The question considered is which pressure brings the lattice parameter a of Ge (P6_3/mmc) to 4.073 Å, with a tolerance of 0.006 Å. It is answered by PBE calculations in SIESTA 5.4.2. The search is restricted to the computed settings, namely 0, 1.5, 3 and 6 GPa.

At 0 GPa, the initial calculation yields 4.109 Å. As pressure usually shortens the lattice parameters, and the value obtained so far was too high, the search continued with 1.5 GPa. The result was 4.071 Å. This is within the tolerance, and the search ends here.